At which pressure does ZrTiSiGe (Pm) have a lattice parameter a of 5.1463 Å? A deviation of up to 0.0060 Å is accepted. The search uses MACE-MPA-0 calculations run in MACE 0.3.16. Calculations can be performed at 0, 3, 6, 9 and 12 GPa and at no other setting.

A first run at 0 GPa gives 5.2396 Å.

The last result was too high. It follows from physics that pressure usually shortens the lattice parameters. The search accordingly proceeds to 6 GPa. The run gives 5.1765 Å.

The last two results define a straight line. It meets the target near 8.9 GPa. The next run is at 9 GPa, the nearest available setting, and gives 5.1484 Å.

The condition is fulfilled. No further runs are needed.